# A screen of crystals that contain nitrogen by band gap

The question addressed here is which of 8 crystals that contain nitrogen reaches a band gap of 3.63 eV, allowing a deviation of 0.06 eV. Candidates were calculated singly with PBEsol in VASP 6.6.1. The following table gives the previously known mean atomic mass for every candidate.

```
candidate          mean atomic mass (u)
GaB3N4 (P-43m)                    19.77
Zr2Mo2C3N (R-3m)                  53.05
Sc3Al2GaN6 (Pmm2)                 28.55
TiVCN (P4/mmm)                    31.21
Hf2TaC2N (P-3m1)                  95.99
Hf2GeN4 (I-42d)                   69.38
Hf3W5N8 (Pmm2)                    97.92
HfSi2GeSn2N8 (Cm)                 46.91
```

In earlier results for crystals that contain nitrogen, crystals with a higher mean atomic mass have mostly shown a smaller band gap. This observation is used to choose among the candidates. Starting with Hf2GeN4, the result is 1.53 eV. As the result falls short of the target, the search moves to a lower mean atomic mass. The next candidate, GaB3N4 (19.77 u), yields 3.60 eV. This is the crystal that was looked for, and the search concludes after two runs.